This search looks for the biaxial strain in the (001) plane at which the band gap of BiCl3 (ReO3 type) equals 1.23 eV, to within 0.02 eV. All runs are done with HSEsol in VASP. The structures come from an earlier relaxation with PBEsol. The available settings are -2, -1, 0, +1 and +2 %, and no others can be run.

A first run at 0 % gives 1.55 eV. This is above the target, and one run cannot tell which way to move. A second run at +1 % gives 1.58 eV. This went the wrong way. The search turns to the other side, at −2 %, which gives 1.24 eV. This is within tolerance: 1.24 eV at −2 %. The search stops here, after three runs.

All runs are collected here in the order they were carried out.

| strain (%) | band gap (eV) |
|---|---|
| 0 | 1.55 |
| 1 | 1.58 |
| −2 | 1.24 |